Target: a maximum zone-centre phonon frequency without LO shift of 517.42 cm⁻¹ for Si (diamond), within 1.00 cm⁻¹. Calculations with PBE in VASP search over biaxial strain in the (110) plane. Runs can be made at -1.5, -0.75, 0, +0.75 and +1.5 % and at no other settings.

The first run, at 0 %, gives 502.45 cm⁻¹. One run cannot tell which way raises the value. A run at -1.5 % gives 517.77 cm⁻¹. That meets the target: at -1.5 %, the result is 517.77 cm⁻¹, against 517.42 cm⁻¹, after two runs.